# Finding a crystal with a chosen Young's modulus among crystals that contain aluminium

Which of 13 crystals that contain aluminium has a Young's modulus of 287 GPa, within 10 GPa? The Young's modulus is calculated with LDA in VASP, one candidate at a time. The formation energy of every candidate is known from previous calculations and is tabulated as follows.

<table>
<tr><th>candidate</th><th>structure</th><th>formation energy (eV/atom)</th></tr>
<tr><td>ScAlO3</td><td>R3c</td><td>−3.686</td></tr>
<tr><td>Ti2AlMo</td><td>Heusler</td><td>−0.329</td></tr>
<tr><td>Al3As2P</td><td>Imm2</td><td>−0.509</td></tr>
<tr><td>Sc2AlN3</td><td>P-3m1</td><td>−2.027</td></tr>
<tr><td>AlGa2N3</td><td>P3m1</td><td>−1.118</td></tr>
<tr><td>AlGaSbAs</td><td>P3m1</td><td>−0.238</td></tr>
<tr><td>TaMnAlIr</td><td>F-43m</td><td>−0.604</td></tr>
<tr><td>AlPd</td><td>CsCl type</td><td>−0.917</td></tr>
<tr><td>LuAl2GaO6</td><td>R3</td><td>−3.209</td></tr>
<tr><td>Al3NiPd</td><td>P3m1</td><td>−0.724</td></tr>
<tr><td>AlCuIr2</td><td>P4/mmm</td><td>−0.377</td></tr>
<tr><td>Al3InO6</td><td>R3</td><td>−3.051</td></tr>
<tr><td>YAlO3</td><td>cubic perovskite</td><td>−3.684</td></tr>
</table>

Previous calculations on crystals that contain aluminium show a tendency for the Young's modulus to be lower when the formation energy is higher, and this informs the selection.

First, AlPd is calculated, giving 157 GPa.

Since the result is too low, Al3InO6 is chosen next for its lower formation energy of −3.051 eV/atom. The result is 315 GPa.

The value lies above the target. The next candidate has a higher formation energy: Sc2AlN3, at −2.027 eV/atom, which gives 406 GPa.

The result for Sc2AlN3 does not follow the rule of thumb and lies further from the target. Factors other than the formation energy must matter, so the search is continued. As the value is above the target, AlGa2N3 is tried next, having a higher formation energy (−1.118 eV/atom). It yields 290 GPa.

This crystal is the one sought, and the search ends here.